## Step by step: reaching a chosen mean nearest-neighbour distance in TaNbW2 (F-43m) by changing the pressure

Using PBE in CP2K, we calculate the mean nearest-neighbour distance of TaNbW2 (F-43m) at several settings of the pressure, looking for the one that gives 2.7884 Å within 0.0020 Å. Runs are available at 0, 3, 6 and 12 GPa and at no other settings.

To begin, we try 0 GPa. The result is 2.7990 Å. A value that is too high can be corrected with some basic physics: pressure usually brings the atoms closer together. So we move to 3 GPa. This gives 2.7877 Å. This lies within the tolerance, so we are done. Exactly 2.7884 Å would come at roughly 2.81 GPa, as interpolation between the runs shows.